### Finding the strain along [001] under uniaxial stress at which TaNO (P2_1/c) reached a chosen volume per atom

For TaNO (P2_1/c), the strain along [001] under uniaxial stress was varied to bring the volume per atom to 10.55 Å³, within 0.01 Å³. Each run was a PET-OMAD-S calculation in UPET 0.3.1. Because runs were possible at -3.6, -2.4, -1.2 and 0 % only, the search was restricted to this set of settings.

I started at −3.6 %, which gave 10.37 Å³. At this point the value was too low. From physics, stretching a crystal usually gives it more volume. Following this, −1.2 % was run next and gave 10.51 Å³. A linear estimate from the last two runs put the target at about −0.5 %. The closest setting available was 0 %, and the run there gave 10.58 Å³. The search ended without a suitable setting. The target of 10.55 Å³ lay between the results for −1.2 % and 0 %, which are neighbouring settings, but neither result was within the tolerance. The closer one was 0 %, with 10.58 Å³, and a straight line between the two results reached the target at about −0.5 %.